# Searching crystals that contain gallium for a chosen band gap

The question was which of 10 crystals that contain gallium reaches a band gap of 0.9 eV within 0.1 eV, and we answered it by calculating one candidate at a time with LDA in Elk 10.4.9. The geometries used here come from earlier relaxations with r2SCAN. The mean atomic mass, already known for every candidate, is listed below.

```
candidate         mean atomic mass (u)
GaBN2 (P3m1)                      27.1
Ga4SbP3 (P-43m)                   61.7
TiGa (P4/nmm)                     58.8
Ga3Sb2P (Imm2)                    80.6
Ga4Sb3P (Pmm2)                    84.4
AlGaAg2S4 (I-4)                   55.1
AlGa2As2P (P3m1)                  57.9
GaBN2 (P-4m2)                     27.1
GaSe (P6_3/mmc)                   74.3
GaInP2 (R-3m)                     61.6
```

Among crystals that contain gallium, a higher mean atomic mass has mostly gone with a smaller band gap in earlier results, and this guides which candidate to try. For GaBN2 (P-4m2), the first candidate, the band gap is 3.1 eV. The result exceeds the target, so the next choice was TiGa, with its higher mean atomic mass of 58.8 u. It gives 0.0 eV. The last two results, taken on a straight line, call for a mean atomic mass near 49.6 u, and the best match remaining, AlGaAg2S4 with 55.1 u, gives 1.3 eV. A straight line through the last two results puts the target at a mean atomic mass of about 56.2 u. Of the remaining candidates, AlGa2As2P (57.9 u) comes nearest, and it gives 0.9 eV. At 0.9 eV, AlGa2As2P meets the target, which completes the search.